Using PBE in GPAW, I search for the pressure at which the lattice parameter c of Mn2PCl (R-3m) equals 17.70 Å, within 0.03 Å. The settings at which I am able to carry out runs are 0, 1.5, 3, 4.5 and 6 GPa.

I start with a run at 6 GPa and obtain 17.44 Å.

My result is too low at this point. Since pressure usually shortens the lattice parameters, the next setting should be 3 GPa. It gives 17.69 Å. With this I have reached 17.70 Å within the tolerance, after two runs in all.